# Hf5SiN8 (R-3m): adjusting the pressure to reach a given minimum direct gap

In this exercise we ask at which pressure the minimum direct gap of Hf5SiN8 (R-3m) reaches 1.352 eV, within 0.008 eV. We answer the question with PBE calculations in CP2K. All calculations start from structures that were relaxed with PBEsol in a previous step. Keep in mind that runs are available only at 0, 5, 10 and 15 GPa, so the answer has to be one of these values.

We begin with a run at 0 GPa, which gives 1.367 eV.

Since the first run already sat at an end of the range and came out too high, the search can only move the other way. 5 GPa gives 1.326 eV. The search ends without a match. The neighbouring settings 0 GPa and 5 GPa give results on either side of the target of 1.352 eV, but neither falls within the tolerance. The closer of the two is 0 GPa, with 1.367 eV, and a straight line between the two results would reach the target at about 1.8 GPa.